PBEsol calculations in VASP 6.6.1, one candidate at a time, are used to find which of 12 crystals that contain hydrogen has a mean nearest-neighbour distance of 2.62 Å to within 0.03 Å.

Known mean atomic mass of each candidate:

```
candidate         structure  mean atomic mass (u)
NaMnH3     cubic perovskite                  16.2
NiH               rock salt                  29.9
Li4VH4                 I4/m                   9.2
NaLiB2H8               Amm2                   5.0
CsKH2                P4/mmm                  43.5
BaH2               P6_3/mmc                  46.4
ZnCuH2               P4/mmm                  32.7
MgHF                 P4/nmm                  14.8
NaAgPtH4              I-4m2                  47.1
SbTe3H                  R-3                 101.1
La2HC                  R-3m                  72.7
HfTeHF                 Pmmm                  81.5
```

Among crystals that contain hydrogen, a higher mean atomic mass has mostly gone with a larger mean nearest-neighbour distance in earlier results. The search uses this to pick candidates.

The search starts at ZnCuH2, which gives a mean nearest-neighbour distance of 1.91 Å. Too low. La2HC, whose mean atomic mass is 72.7 u, is higher in mean atomic mass and gives 2.63 Å. The result is close enough to 2.62 Å, and the search ends with this crystal.